**Selecting from crystals that contain strontium by formation energy**

Among 10 crystals that contain strontium, a crystal with a formation energy of −3.180 eV/atom, within 0.060 eV/atom, is sought. The candidates are calculated individually with PBEsol in the unnamed plane-wave code. The volume per atom of each candidate is known from earlier calculations and is listed below.

```json
[
  {"candidate": "Sr2ScNbO6", "structure": "P4/mmm", "volume per atom (Å³)": 13.138},
  {"candidate": "BaSrZrHfO6", "structure": "Pmmm", "volume per atom (Å³)": 14.227},
  {"candidate": "Ba3Sr2Ta2Nb2O15", "structure": "P3m1", "volume per atom (Å³)": 13.720},
  {"candidate": "SrSc2HfO6", "structure": "R32", "volume per atom (Å³)": 12.427},
  {"candidate": "Sr2CaMgF8", "structure": "I4/mmm", "volume per atom (Å³)": 13.755},
  {"candidate": "SrVBi2", "structure": "I4/mmm", "volume per atom (Å³)": 28.956},
  {"candidate": "Sr3TeO6", "structure": "R-3", "volume per atom (Å³)": 14.859},
  {"candidate": "Sr2CaHf3O9", "structure": "P4/mmm", "volume per atom (Å³)": 13.733},
  {"candidate": "SrMgO2", "structure": "P4/mmm", "volume per atom (Å³)": 13.792},
  {"candidate": "Sr3Cu2PbO6", "structure": "P-1", "volume per atom (Å³)": 14.342}
]
```

Earlier results for crystals that contain strontium show that those with a larger volume per atom mostly also have a higher formation energy. This relation guides the choice of the next candidate. The first candidate is SrMgO2, with a formation energy of −2.447 eV/atom. Being too high, the last result points to a smaller volume per atom. Sr2ScNbO6, with 13.138 Å³, is calculated next and gives −3.152 eV/atom. Since the value is sufficiently close to the target of −3.180 eV/atom, this is the crystal that was being looked for. The search required two runs.